The question in this part is which of 12 crystals that contain boron has a formation energy of 0.388 eV/atom, within 0.040 eV/atom, where the formation energy is calculated for one candidate at a time with rVV10 in the unnamed plane-wave code. The mean atomic mass of every candidate is already known and is listed in the table below.

| candidate | structure | mean atomic mass (u) |
|---|---|---|
| AlBSbN | P3m1 | 43 |
| AlB5As2N4 | P3m1 | 24 |
| BAs | Fmm2 | 43 |
| GaBP2 | P-6m2 | 36 |
| B6AsN5 | R32 | 17 |
| InB3As2N2 | Pmm2 | 41 |
| InB2Sb3 | Fmm2 | 84 |
| Al5BN6 | P-62m | 19 |
| BP | P6_3/mmc | 21 |
| InB2SbN2 | Cm | 48 |
| GaB2As2P | Amm2 | 45 |
| AlB3P2N2 | Pmm2 | 19 |

Previous results for crystals that contain boron reveal a tendency for a higher mean atomic mass to accompany a higher formation energy, and the candidates were chosen with this in mind.

I started with BP, and its formation energy comes out as -0.073 eV/atom.

This is too low, so the next candidate should have a higher mean atomic mass: InB3As2N2, with a mean atomic mass of 41 u, which gives 0.384 eV/atom.

That is within the tolerance, which identifies this crystal as the one being searched for.